The aim here is to find the biaxial strain in its plane at which MoTeSe (single layer) has a mean nearest-neighbour distance of 2.570 Å, give or take 0.002 Å. Each run uses PBEsol in GPAW 26.7.0. The available settings are limited to -2.4, -1.2, 0, +1.2 and +2.4 %.

The first run, at 0 %, gives 2.583 Å. -1.2 % comes next, because the value is too high and stretching a crystal usually moves its atoms apart. This run gives 2.576 Å. Using a straight line through the two latest runs, the estimate is about -2.2 %. The nearest setting available is -2.4 %. Result: 2.569 Å. Close enough to 2.570 Å, so no further runs are needed.